Which of 12 films that contain hafnium has a work function of 3.623 eV, within 0.040 eV? To answer this, PBEsol calculations are run in GPAW on one candidate after another.

Earlier calculations provide the mean nearest-neighbour distance of each candidate, and the table below summarises them.

| candidate | crystal structure | film | mean nearest-neighbour distance (Å) |
|---|---|---|---|
| HfGaCo(10-10) | P-62m | 11.9 Å | 2.5001 |
| HfTaIr6(111) | – | 9 Å, Ta at the surface | 2.6660 |
| HfRu(110) | CsCl type | 9.1 Å | 2.7088 |
| HfSi2(001) | Cmcm | 9.1 Å | 2.5255 |
| HfMoAs4(010) | Cm | 8.4 Å | 2.5477 |
| HfTa2C3(001) | I4/mmm | 6.7 Å | 2.1800 |
| Hf4TiC5(100) | C2/m | 4.6 Å | 2.1172 |
| HfTi3(0001) | P6_3/mmc | 7.0 Å | 2.8125 |
| HfTa2Ga2Si2Ge2(001) | – | 13 Å, Ga at the surface | 2.6278 |
| HfCo2Si(110) | P4/mmm | 5.9 Å | 2.4313 |
| ZrHf2C3(001) | Immm | 19.6 Å | 2.2724 |
| HfNiSiGe(100) | Pmn2_1 | 5.8 Å | 2.4552 |

Among films that contain hafnium, earlier results show that those with a larger mean nearest-neighbour distance mostly also have a larger work function. This trend guided the choice of candidates.

1. As a starting point, HfSi2(001) is calculated, giving a work function of 4.382 eV.
2. As this is above the target, the next candidate is HfTa2C3(001), whose mean nearest-neighbour distance of 2.1800 Å is smaller. Its calculation yields 3.567 eV.
3. The last two results define a straight line that reaches the target at a mean nearest-neighbour distance of about 2.2037 Å. Of the candidates not yet calculated, ZrHf2C3(001) (2.2724 Å) is closest, and its result is 3.628 eV.

The result agrees with the target of 3.623 eV within the tolerance, and the search among the crystals ends here.